# Volume per atom of ZnSe (zinc blende) as a function of isotropic strain

Which isotropic strain brings the volume per atom of ZnSe (zinc blende) to 22.6 Å³? We accept results within 0.1 Å³. Each run is done with the unnamed plane-wave code at the LDA level. Runs are only possible at -1.5, 0, +0.5, +1, +1.5 and +2.5 %.

At 0 %, the first calculation gives 21.6 Å³. The search stands at a value that is too low. It is known that a stretched lattice has more volume per atom. Following that, the next setting is +1 %. It gives 22.2 Å³. The last two runs suggest, by a straight line, a setting of about +1.67 %. The closest we can use is +1.5 %. It gives 22.6 Å³. That is close enough to 22.6 Å³. We stop after three runs.